# A step-by-step search among crystals of space group P3m1 that contain silver for a target product of resistivity and mean free path

Our task is to find a crystal. It should have a product of resistivity and mean free path of 13.5 ×10⁻¹⁶ Ω m², within 0.2 ×10⁻¹⁶ Ω m². The candidates are 10 crystals of space group P3m1 that contain silver, and we calculate them one by one with r2SCAN in the unnamed code. Before we start, let us look at what is known. Earlier calculations provide the volume per atom of each candidate. The table lists them.

```
candidate  volume per atom (Å³)
In2CuAg                    19.8
Cu2AgRu                    13.6
Al2Cu3Ag                   13.8
GaCuAg                     15.0
Cu2AgRh                    13.6
TiAl2Ag                    16.4
TiIn2Ag                    20.8
AgIrRuMo                   15.1
Ga2Cu3Ag                   13.9
TiGa2Ag                    17.0
```

Here is a useful pattern from earlier results. Among crystals of space group P3m1 that contain silver, the product of resistivity and mean free path is mostly larger when the volume per atom is larger. This guides the search.

Let us begin with Al2Cu3Ag. Its product of resistivity and mean free path is 9.5 ×10⁻¹⁶ Ω m².

This result is too low. So we pick a crystal with a larger volume per atom. We choose TiGa2Ag, whose volume per atom is 17.0 Å³. It gives 13.4 ×10⁻¹⁶ Ω m².

So this crystal matches the target of 13.5 ×10⁻¹⁶ Ω m². We can stop the search now.